# Tuning the minimum direct gap of MnHO2 (P2_1/c) through the pressure

The question for MnHO2 (P2_1/c) is this: at which pressure does its minimum direct gap come to 0.629 eV, within 0.040 eV? Calculations with WC in GPAW will tell us. The crystal structures used here had been relaxed beforehand with r2SCAN. The calculations, however, can be carried out only at 0, 4, 8 and 16 GPa, so any answer has to come from among these settings.

We begin at 4 GPa, where the calculation yields 0.855 eV. That lies above the target. With only one run we do not yet know which way to move, so we add a run at 0 GPa, which yields 1.010 eV. By a linear estimate from the last two runs, the target should lie at about 9.8 GPa. The run at 8 GPa, the nearest setting available, gives 0.743 eV. The last step went in the right direction but not far enough, so we move further on, to 16 GPa. It gives 0.561 eV. The search ends without a setting that hits the target. The results for the neighbouring settings 8 GPa and 16 GPa bracket 0.629 eV, but neither lies within the tolerance. Interpolating linearly between them, the target would be reached at about 13.0 GPa, while the closest actual result is that of 16 GPa, 0.561 eV.